We look for the thickness of a film with (10-10) faces at which BP (wurtzite) has an ionisation energy of 4.96 eV, within 0.01 eV, and run RPBE calculations in SIESTA to find it. We take the structures from an earlier relaxation with PBE. We can run the calculations only at 8.3, 11.1, 13.9 and 16.6 Å.

Starting at 8.3 Å, we obtain 5.08 eV. Our first run sits at an extreme setting, and its value comes out too high. Only settings on one side remain, so we try 11.1 Å next, which gives 4.96 eV. That is close enough to the target of 4.96 eV, and the search ends.